## Drude plasma energy of Cr (bcc) as a function of pressure

Runs with PBEsol in GPAW 26.7.0 are used to find the pressure at which Cr (bcc) reaches a Drude plasma energy of 7.37 eV. A deviation of up to 0.01 eV is accepted. Runs are possible only at 0, 3, 6 and 9 GPa.

The first run, at 9 GPa, gives 7.54 eV. The first run at an extreme setting gave a value that was too high. This leaves settings on one side only. We therefore try 3 GPa. The result is 7.37 eV. This is close enough to the target of 7.37 eV. The search is complete.